The question is at which biaxial strain in the (100) plane the band gap of TiSi2GeO8 (Immm) reaches 1.443 eV, within 0.005 eV. Calculations with LDA in VASP 6.6.1 answer it. These calculations start from structures relaxed with r2SCAN. Runs are available only at the following settings: -2, -1, 0, +1 and +2 %.

A first calculation at 0 % yields 1.477 eV.
The target is lower. With one run only, the way to go is unclear. The next run is at -1 %. It gives 1.453 eV.
The trend is right but incomplete. The run at -2 %, further along, gives 1.440 eV.
The result matches the target of 1.443 eV within the tolerance. The search stops after three runs.